The aim is to find which of 14 crystals that contain lead has a formation energy of −0.62 eV/atom, within 0.10 eV/atom. The formation energy is calculated for one candidate at a time with r2SCAN in VASP.

The table below lists the mean nearest-neighbour distance of every candidate, taken from earlier calculations.

| candidate | structure | mean nearest-neighbour distance (Å) |
|---|---|---|
| CdPb3Se2S2 | I4/mmm | 2.895 |
| CdPbSe2 | P6_3mc | 2.723 |
| Na4PbO3 | Cc | 2.217 |
| Nb6PbS16 | Amm2 | 2.377 |
| Hf3SnPb2O9 | P4/mmm | 2.226 |
| NaPb5 | P-42_1m | 3.088 |
| PbSeS | Ima2 | 2.515 |
| Mn3Pb | P4mm | 2.921 |
| Sn2PbSe3 | P-3m1 | 3.023 |
| SnPb2Te2Se | Cm | 3.036 |
| Ti2SnPbO6 | I4mm | 1.970 |
| TaSnPb2O6 | P4/mmm | 2.186 |
| Sr2TiPbO6 | P4/mmm | 2.149 |
| Zn3PbTe4 | P-43m | 2.744 |

The next candidate was chosen using a trend from earlier results for crystals that contain lead: a larger mean nearest-neighbour distance mostly goes with a higher formation energy. We start with Zn3PbTe4, which gives a formation energy of −0.40 eV/atom. The result is above the target, so we choose a crystal with a smaller mean nearest-neighbour distance, namely CdPbSe2 (2.723 Å). It gives −0.63 eV/atom. This is within the tolerance, and the search ended after two runs with this crystal.